I sought the biaxial strain in the (001) plane at which the strain normal to the plane of HfTiGe2 (Pmma) comes to 1.4 % with a tolerance of 0.2 %, running PBE calculations in GPAW 26.7.0 at several settings. The available data are limited to the settings -1.5, -0.75, +0.75 and +1.5 %.

The run at +1.5 %, with which I began, gives -1.8 %. The value so far is too low. Since a crystal that is stretched in a plane usually gets thinner across it, I move to -0.75 %, which gives 0.8 %. Drawing a straight line through the two most recent points, I expect the target at about -1.27 %. The nearest setting I can use is -1.5 %, giving 1.5 %. With this result inside the tolerance, no further runs are needed. The search took three runs.